Locating a prescribed band gap within crystals that contain indium

The task is to find a crystal with a band gap of 0.847 eV, within 0.030 eV, among 9 crystals that contain indium. Each candidate is calculated separately with PBE in SIESTA.

The following table gives the formation energy of the candidates. The values come from earlier calculations.

```
candidate      structure  formation energy (eV/atom)
In2SbP               R3m                       -0.13
Al4In4SbAs3P4        R3m                       -0.35
GaInS2              I222                       -0.57
AlGaIn2N4           Ama2                       -0.48
InCuAg2             Pmm2                        0.03
In2PCl            Pmn2_1                       -0.46
InB2PN2               Cm                       -0.23
Al4In4BiAs7         Imm2                       -0.29
AlGaIn2Sb4            Pm                       -0.13
```

Among crystals that contain indium, a higher formation energy has in earlier results mostly gone together with a smaller band gap. The search draws on this tendency.

1. Starting with Al4In4BiAs7, we obtain 0.000 eV.
2. The next candidate, AlGaIn2N4, has a lower formation energy of -0.48 eV/atom, since the last result was too low. It gives 0.842 eV.

This value is close enough to the target of 0.847 eV. The search among the crystals ends here.